Finding the thickness of a film with (10-10) faces that gives Ca2HN (P-3m1) a chosen ionisation energy

The target is an ionisation energy of 1.38 eV for Ca2HN (P-3m1). A deviation of up to 0.03 eV is acceptable. We change the thickness of a film with (10-10) faces and calculate with vdW-DF-C09 in SIESTA. Keep in mind that only a few settings are available. They are 6, 9, 12 and 15 Å.

Let us start with 6 Å. The result is 3.28 eV. The first run sat at one end of the range of settings, and its result came out too high. That leaves settings on one side only. The next run, at 12 Å, gives 1.39 eV. This result is within the tolerance. No more runs are needed.